Which of 12 crystals that contain lithium has a Debye temperature of 661.0 K, within 20.0 K? The Debye temperature is calculated for one candidate at a time with PBE in Quantum ESPRESSO. Each candidate is listed below with its mean atomic mass, which is already known.

| candidate | mean atomic mass (u) |
|---|---|
| Li4HCl3 (Pm-3m) | 16.89 |
| NaLiSc2F8 (P2/m) | 22.65 |
| Na3LiH4 (Pm-3m) | 9.99 |
| Li2TaNbO6 (R-3) | 38.37 |
| LiBeAs (P4/nmm) | 30.29 |
| Li3N (P6/mmm) | 8.71 |
| NaLi3I4 (Pm-3m) | 68.93 |
| BaSrLiReO6 (F-43m) | 51.41 |
| LiBr (wurtzite) | 43.42 |
| LiF (wurtzite) | 12.97 |
| LiHgO (P4/mmm) | 74.51 |
| LiIn2Rh (Heusler) | 84.87 |

Earlier data on crystals that contain lithium link the mean atomic mass to the Debye temperature. A higher mean atomic mass there mostly means a lower Debye temperature. This directs the search.

1. The first candidate is BaSrLiReO6. Its Debye temperature comes out at 372.4 K.
2. The value falls short. Moving to a lower mean atomic mass, the next candidate is Na3LiH4 (9.99 u). It gives 575.2 K.
3. Too low. Li3N is chosen next for its lower mean atomic mass of 8.71 u. The result is 756.7 K.

Search closed without a match after three runs. The results so far and the search rule put the wanted mean atomic mass between 8.71 u and 9.99 u. No untried candidate has a mean atomic mass in that interval. The closest result was that of Na3LiH4, at 575.2 K.